This entry determines, by PET-MAD-S 1.6 calculations in UPET 0.3.1, the biaxial strain in the (0001) plane at which Mg3Al2O6 (R3m) attains an in-plane stress of -5.50 GPa within 0.50 GPa. Only the settings -1.6, -0.8, +0.8 and +1.6 % are open to calculation.

The run at +0.8 % comes first and gives 2.63 GPa.

The value so far is too high. Since more stretching needs more tensile stress, I move to -1.6 %, which gives -5.84 GPa.

With this value inside the tolerance, the search is complete after two runs.